The goal is to find the biaxial strain in the (001) plane at which the band gap of TaNbV2O10 (Amm2) comes to 1.727 eV, give or take 0.008 eV. The tool for this is TPSS, run in VASP. These calculations start from structures relaxed with PBE. Runs were possible at a fixed set of values, namely 0, +1, +2 and +3 %.

The first run, at +1 %, gives 1.634 eV.

Too low, then. One point alone does not reveal the direction, so the next run is at +3 %. It returns 1.727 eV. This result is close enough to the target of 1.727 eV. The search is over after two runs.